LaYO3 (P3m1): setting mean nearest-neighbour distance by biaxial strain in the (0001) plane

At which biaxial strain in the (0001) plane does LaYO3 (P3m1) reach a mean nearest-neighbour distance of 2.307 Å, within 0.001 Å? Runs with PBEsol in SIESTA 5.4.2 answer this. Only -3.6, -2.4, -1.2 and 0 % are open for calculation.

At -3.6 % the result is 2.292 Å. As stretching a crystal usually moves its atoms apart, a value that is too low calls for a step toward -2.4 %. That run gives 2.299 Å. Straight-line estimate: -1.0 %. Next run at -1.2 %, the nearest available, returns 2.307 Å. Close enough to the target of 2.307 Å. Search finished.